# The mean nearest-neighbour distance of Ta4BC (I422) as a function of shear strain between [001] and [100]

Using PET-OMAD-S in UPET 0.3.1, we search for the shear strain between [001] and [100] that gives Ta4BC (I422) a mean nearest-neighbour distance of 2.39 Å, within a tolerance of 0.01 Å. Only the settings 0, +2.25, +4.5 and +6.75 % can actually be computed here.

Our first calculation is at 0 %, and it gives 2.43 Å. We started at the edge of the range and landed too high. From here the search can only go one way, so we try +2.25 %. This gives 2.41 Å.

A straight line through the last two runs reaches the target at about +4.5 %. The nearest available setting is +4.5 %, and it gives 2.39 Å. That meets the target, so we stop after three runs.